Finding the biaxial strain in the (010) plane at which OsAs2 (Pnnm) reaches a target band gap

Here is how I found the biaxial strain in the (010) plane at which OsAs2 (Pnnm) has a band gap of 0.66 eV, to within 0.01 eV. All runs were done with PBEsol in VASP. The settings open to us are 0, +0.5, +1 and +1.5 %, and no other values can be run.

To begin with I tried +1 %, which gave 0.58 eV. The value was too low. A single run says nothing about the direction, so the second run went to 0 %, where the result was 0.66 eV. Since this lies within the tolerance, the search was complete after two runs.